# Search for the pressure that gives Ba4Zr3TiO12 (P4/mmm) a target lattice parameter c

The question is at which pressure the lattice parameter c of Ba4Zr3TiO12 (P4/mmm) reaches 16.39 Å, within 0.01 Å. Calculations with r2SCAN in VASP 6.6.1 answer it. No runs can be made at settings other than 0, 2, 4, 6 and 8 GPa.

The search starts at 0 GPa. The result is 16.58 Å. The last result was too high. It follows from physics that pressure usually shortens the lattice parameters. The search accordingly proceeds to 4 GPa. The run gives 16.45 Å. The last two results define a straight line. It meets the target near 5.8 GPa. The next run is at 6 GPa, the nearest available setting, and gives 16.39 Å. This matches the target of 16.39 Å closely enough. The search ends.